The aim was to find the share of Pd replaced by Ni that brings the Poisson's ratio of CuPd2Sn (Pmmm) to 0.340, within a tolerance of 0.001, on the basis of PBEsol calculations carried out in the unnamed code. Runs can be carried out only at 25, 62.5, 87.5 and 100 %, with no intermediate settings.

We began at 87.5 %, which yields 0.351.

The result lies above the target. Because the direction of change is not yet known, a second run at 62.5 % was performed, which gives 0.361.

The direction proved wrong, so we continued at 100 %, on the opposite side, where the result is 0.340.

The result lies close enough to 0.340 to fall within the tolerance, and no further runs are needed.

For completeness, every run discussed in this section is collected in the following table in chronological order.

| share replaced (%) | Poisson's ratio |
|---|---|
| 87.5 | 0.351 |
| 62.5 | 0.361 |
| 100 | 0.340 |